Which biaxial strain in the (001) plane gives Ga3InAs4 (P-43m) the volume per atom we want

For Ga3InAs4 (P-43m), I look for the biaxial strain in the (001) plane at which the volume per atom comes to 23.57 Å³, within 0.05 Å³, using PET-OMAD-S+D3(BJ) in UPET 0.3.1. Keep in mind that the setup allows -2.4, -1.2, 0, +1.2 and +2.4 % and nothing else.

I start at 0 % and get 23.30 Å³. The value so far is too low. Since stretching a crystal usually gives it more volume, I move to +1.2 %, which gives 23.54 Å³. That result is close enough to 23.57 Å³, and the search ends after two runs.